**Screening crystals that contain phosphorus for a target shear modulus**

Which of 12 crystals that contain phosphorus has a shear modulus of 22.44 GPa, within 1.00 GPa? We calculate the shear modulus with MACE-MPA-0 in MACE 0.3.16, one candidate at a time. From earlier calculations we already know the formation energy of every candidate, as the following table shows.

<table>
<tr><th>candidate</th><th>formation energy (eV/atom)</th></tr>
<tr><td>In7As6P (R3m)</td><td>-0.242</td></tr>
<tr><td>Hg3Sb2P4 (P-43m)</td><td>0.341</td></tr>
<tr><td>Al5AsP2N2 (Cm)</td><td>-0.746</td></tr>
<tr><td>Li10PNCl4 (Pm)</td><td>-1.182</td></tr>
<tr><td>TaNb2MoP4 (P-6m2)</td><td>-0.881</td></tr>
<tr><td>Al2PN (P3m1)</td><td>-0.800</td></tr>
<tr><td>Al2In2SbP3 (Pm)</td><td>-0.261</td></tr>
<tr><td>Al5Sb2AsP2 (P1)</td><td>-0.382</td></tr>
<tr><td>SrCo2AsP (P4/mmm)</td><td>-0.736</td></tr>
<tr><td>AlIn4As3P2 (R3m)</td><td>-0.277</td></tr>
<tr><td>InBP2 (R3m)</td><td>0.160</td></tr>
<tr><td>GaInSbP (Pmm2)</td><td>-0.181</td></tr>
</table>

We can use a trend from earlier results for crystals that contain phosphorus: those with a higher formation energy mostly show a lower shear modulus.

First, Al5AsP2N2 is calculated, with a result of 45.70 GPa. This is too high, so we move to a crystal with a higher formation energy: Al5Sb2AsP2, with -0.382 eV/atom. It gives 34.87 GPa. From a straight line through the two most recent results, the target corresponds to a formation energy of about 0.036 eV/atom. The closest remaining crystal is InBP2 (0.160 eV/atom), with a result of 22.46 GPa. That is within the tolerance, so the search ends with this crystal.